This search covers 11 crystals of space group Fm-3m. The goal is a lattice parameter a of 8.235 Å within 0.010 Å, and candidates are calculated one after another using PBE+U in Quantum ESPRESSO. We already have the mean atomic mass for all candidates, as listed here.

| candidate | mean atomic mass (u) |
|---|---|
| Ba2HfTiO6 | 59.70 |
| Ba2ZrTiO6 | 50.97 |
| Ba2TiSnO6 | 53.72 |
| SrTi2PbO6 | 48.65 |
| TiSnPb2O6 | 67.70 |
| Ba2TiPbO6 | 62.57 |
| Sr2TiPbO6 | 52.63 |
| Ca2TiPbO6 | 43.12 |
| KLaTi2O6 | 36.97 |
| Sr2TiSnO6 | 43.78 |
| BaSrTi2O6 | 41.67 |

Among crystals of space group Fm-3m, a higher mean atomic mass has mostly gone with a larger lattice parameter a in earlier results, and this guides which candidate to try next. The calculation for Sr2TiSnO6, our first candidate, returns 8.063 Å. Since the value is too low, the next choice is Ba2TiSnO6, whose mean atomic mass of 53.72 u is higher. It yields 8.220 Å. The result falls short, so we pick Ba2HfTiO6, with a higher mean atomic mass of 59.70 u. Its result is 8.236 Å. That meets the requirement, and this crystal is the one the search was after. The search took three runs.